Finding a chosen ionisation energy among films that contain oxygen

Among 13 films that contain oxygen, one is wanted with an ionisation energy of 2.1 eV, give or take 0.2 eV. The ionisation energy comes from r2SCAN calculations in the unnamed plane-wave code, run for one candidate at a time. Earlier calculations already give the mean nearest-neighbour distance for every candidate, as listed here.

```
candidate       crystal structure                    film  mean nearest-neighbour distance (Å)
Ti3Pb2O8(110)                C2/m                  16.0 Å                                1.958
MoO2(110)                fluorite                   8.7 Å                                2.063
Ba2Sr2P2O(100)             I4/mmm                  12.1 Å                                2.766
Rh2WO6(001)              P4_2/mnm                   4.5 Å                                1.900
TiZnO3(0001)                  R-3                  18.4 Å                                1.894
Na2Be2O3(001)              P2_1/c                   7.4 Å                                1.770
ZrTiO4(100)                     –  10 Å, O at the surface                                1.929
ZnO(110)                 P4_2/mnm                  17.6 Å                                1.916
CO2(100)                 P4_12_12                   9.9 Å                                1.314
LaBiO4(001)                  C2/c                   6.2 Å                                2.133
La2O3(11-20)                P-3m1                   5.9 Å                                2.307
Ba3ZnN2O(110)              P4/mmm                  14.4 Å                                2.269
Ca2PtO4(100)                 Pbam                   5.7 Å                                2.069
```

Among films that contain oxygen, a larger mean nearest-neighbour distance has mostly gone with a lower ionisation energy in earlier results. That is a useful guide for picking the next candidate.

The first crystal calculated is Ti3Pb2O8(110). Its ionisation energy is 5.4 eV. That is above the target. Next comes Ba2Sr2P2O(100), with a larger mean nearest-neighbour distance of 2.766 Å, and it gives 2.2 eV. The result falls within the tolerance, so this crystal is the answer and no more candidates need checking.